**Screening crystals that contain hafnium for a given maximum zone-centre phonon frequency without LO shift**

This section looks for a maximum zone-centre phonon frequency without LO shift of 172.5 cm⁻¹, within 9.0 cm⁻¹, among 10 crystals that contain hafnium. We compute the maximum zone-centre phonon frequency without LO shift of each candidate separately, with PET-OMat-S in UPET 0.3.1. For each candidate, the bulk modulus is known from earlier work. The table collects these results.

| candidate | structure | bulk modulus (GPa) |
|---|---|---|
| Hf3NbC4 | Pm-3m | 245 |
| MgHfHg6 | P-6m2 | 59 |
| Hf2NCl | P-6m2 | 125 |
| HfVN2 | P-3m1 | 233 |
| HfMnP | P4/nmm | 194 |
| HfTi5O6 | P-6 | 215 |
| HfC | zinc blende | 154 |
| HfTi3Si4Ge4 | C2 | 121 |
| Hf3Ge3N8 | P-6 | 141 |
| HfNiSi2 | Pmma | 135 |

Earlier work on crystals that contain hafnium shows a trend. A higher bulk modulus mostly comes with a higher maximum zone-centre phonon frequency without LO shift. The next candidate is chosen with this in mind.

We start with Hf2NCl. The calculated maximum zone-centre phonon frequency without LO shift is 455.0 cm⁻¹. This lies above the target. We therefore try MgHfHg6, whose bulk modulus is lower, at 59 GPa. Its result is 168.3 cm⁻¹. This is the crystal that was looked for. The search took two runs.